Locating a required density among crystals that contain germanium

The question is which of 13 crystals that contain germanium has a density of 5.639 g/cm³, within 0.200 g/cm³. The density is calculated for one candidate at a time with r2SCAN in VASP 6.6.1.

The following table lists the candidates with their previously known mean atomic mass.

| candidate | structure | mean atomic mass (u) |
|---|---|---|
| VGe3 | Pm-3n | 67.2 |
| CsGeF3 | cubic perovskite | 52.5 |
| Ni3Ge | Cu3Au type | 62.2 |
| NiGe | P4/mmm | 65.7 |
| GeS | Pnma | 52.3 |
| ZnGeSb2 | P3m1 | 95.4 |
| CaAl2Ge2 | P-3m1 | 47.9 |
| ZnGeP2 | I-42d | 50.0 |
| PdGe | Pnma | 89.5 |
| NiGe | CsCl type | 65.7 |
| Ge7Sn | Amm2 | 78.4 |
| GaGe | zinc blende | 71.2 |
| SiGe3 | Cu3Au type | 61.5 |

The choice of the next candidate is guided by earlier results for crystals that contain germanium, in which a higher mean atomic mass is mostly accompanied by a higher density.

The first crystal taken up is GeS, and its density is found to be 3.935 g/cm³. This is below the target, so a crystal with a higher mean atomic mass is taken next. The choice is NiGe (P4/mmm), whose mean atomic mass is 65.7 u, and it gives 8.667 g/cm³. From the last two results, a straight line gives a mean atomic mass of about 57.1 u as the estimate for the target. The candidate closest to it among those remaining is SiGe3 (61.5 u), for which the calculation gives 5.505 g/cm³. The crystal thus meets the target of 5.639 g/cm³, and the search concludes.